At what strain along [010] under uniaxial stress does the maximum atomic spin moment of Co2RhIr (Cm) come to 1.12 μB, within a tolerance of 0.01 μB? Calculations with optB88-vdW in SIESTA are used to find out. Structural relaxation was done separately, with PBEsol, prior to the calculations reported here. For this question the available runs cover -2, -1, 0, +1 and +2 % only.

The opening run is made at 0 % and comes out at 1.05 μB. Since the result is too low and one run cannot indicate the direction, +1 % is tried next, with the result 1.09 μB.

A linear estimate from the last two results puts the target near +1.8 %, so the next run is at +2 %, the closest setting available, and gives 1.12 μB. This result lies within the tolerance, and the search ends.

The table that follows lists each of these runs in turn, in the order they were made.

```
strain (%)  max. spin moment of an atom (μB)
0                                       1.05
1                                       1.09
2                                       1.12
```